Which biaxial strain in its plane brings the film height of Sc2Ge2Se5 (single layer) to 12.538 Å? We accept results within 0.020 Å. Each run is done with UPET 0.3.1 at the PET-OMAD-S level. Only the settings -1, 0, +1 and +2 % are available for runs.

The first run, at 0 %, gives 12.666 Å. We are above the target. With one point the direction is unclear, so the next run is at +1 %. It yields 12.527 Å. This value is close enough to the target of 12.538 Å. The search took two runs. An interpolation between runs places the exact value of 12.538 Å at about +0.92 %.